## Which of the crystals of two elements has the wanted degree of spin polarisation near the Fermi level?

In this part we want to find which of 13 crystals of two elements has a degree of spin polarisation near the Fermi level of 32.5 %, within 3.0 %. The degree of spin polarisation near the Fermi level is calculated for one candidate at a time with SCAN+rVV10 in VASP.

Earlier calculations give us the volume per atom of each candidate, listed in the following table.

\begin{tabular}{lr}
\hline
candidate & volume per atom (Å³) \\
\hline
MnPt3 (Cu3Au type) & 14.4 \\
MnCu3 (Cu3Au type) & 12.2 \\
NiO (CsCl type) & 8.6 \\
CoPt (P4/mmm) & 12.9 \\
MnO (wurtzite) & 13.4 \\
FeS (rock salt) & 15.3 \\
FePt (P4/mmm) & 13.4 \\
VO2 (P4\_2/mnm) & 9.7 \\
MnAu3 (Cu3Au type) & 16.5 \\
FeNi (P4/mmm) & 10.9 \\
MoO2 (P4\_2/mnm) & 11.4 \\
MnAg3 (Cu3Au type) & 16.6 \\
FeO (rock salt) & 9.6 \\
\hline
\end{tabular}

Our choice was guided by earlier results for crystals of two elements, where those with a larger volume per atom mostly have a lower degree of spin polarisation near the Fermi level. The first candidate is MnAg3, and its degree of spin polarisation near the Fermi level comes out as 29.4 %. This is lower than we want, so we went to MnAu3, whose volume per atom of 16.5 Å³ is smaller. We get 27.1 %. The result for MnAu3 is further from the target than before, which the rule of thumb did not predict. The volume per atom is only part of the story, and the search goes on. Since the value falls short, we look for a smaller volume per atom. MnPt3 has 14.4 Å³, and its result is 30.6 %. That is close enough, so this is the one.